This search identifies, among 14 crystals that contain molybdenum, a crystal whose formation energy equals -1.41 eV/atom within 0.07 eV/atom, calculating one candidate at a time (LDA, SIESTA).

Earlier calculations give the mean nearest-neighbour distance of each candidate:

```
candidate,structure,mean nearest-neighbour distance (Å)
Hf2Mo3N5,I4/mmm,2.13
AgMo,P4/nmm,2.65
Mo3SnS8,P-6m2,2.44
Mo8TeSe3,P3m1,2.56
V2WMoS8,Pmm2,2.34
TaW14Mo,I-42m,2.57
Mo2Se3S,C2/m,2.46
ReMo3Se3S5,Pm,2.42
CoPdMo2Si2,R-3m,2.40
Mo2Sn2Se7S,P3m1,2.62
ZrMoCN,R3m,2.19
W2MoO9,P4/mmm,1.89
MoSnS4,Pmmn,2.43
TaCo2Mo,Cmmm,2.60
```

Guided by earlier results, in which crystals that contain molybdenum with a larger mean nearest-neighbour distance mostly show a higher formation energy, the search proceeds accordingly.

First, CoPdMo2Si2 is calculated: 0.26 eV/atom. Since the value lies above the target, we turn to W2MoO9, whose mean nearest-neighbour distance is smaller at 1.89 Å. It gives -2.49 eV/atom. A linear estimate places the target near a mean nearest-neighbour distance of 2.09 Å. The closest remaining candidate, Hf2Mo3N5 at 2.13 Å, yields -1.45 eV/atom. The search stops here: this is the crystal sought.